What thickness of a film with (001) faces puts the band gap of CaS (rock salt) at 3.56 eV? Within 0.02 eV is good enough. We try settings one by one with HSE06 in Quantum ESPRESSO. We didn't relax the structures in this step. They'd been relaxed with PBEsol before. The choices are 5.6, 8.5, 11.3 and 14.1 Å. Those are the only settings we can run.

First run: 14.1 Å. Result: 3.45 eV. Too low at the extreme setting. So we can drop that end and look only the other way. 8.5 Å is next. The result is 3.57 eV. That is close enough to 3.56 eV. The search is done after two runs.